## Finding the biaxial strain in the (11-20) plane that gives In3BiO6 (R3) a target volume per atom

We want to find the biaxial strain in the (11-20) plane at which In3BiO6 (R3) has a volume per atom of 13.941 Å³, to within 0.030 Å³, using PBE in VASP. The settings open to us are -1.2, 0, +1.2 and +2.4 %, and no runs are possible in between.

The search begins at 0 %, where the value is 14.132 Å³. Our current value is too high. Physics points the way here: stretching a crystal usually gives it more volume. Following that, we moved to -1.2 % and obtained 13.952 Å³. This meets the tolerance, and the search is finished.